Target: a volume per atom of 11.598 Å³ for TiTaNbCo9 (P4mm), within 0.010 Å³, set by biaxial strain in the (001) plane. Runs use PBEsol in VASP 6.6.1. Settings other than 0, +0.8, +1.6 and +2.4 % are not available.

First run: 0 %, with 11.326 Å³. The value so far is too low. Since stretching a crystal usually gives it more volume, the next setting is +0.8 %, which gives 11.416 Å³. A linear estimate from the last two runs puts the target near +2.42 %. The closest setting available is +2.4 %, which gives 11.593 Å³. The target 11.598 Å³ is met within the tolerance, which ends the search after three runs.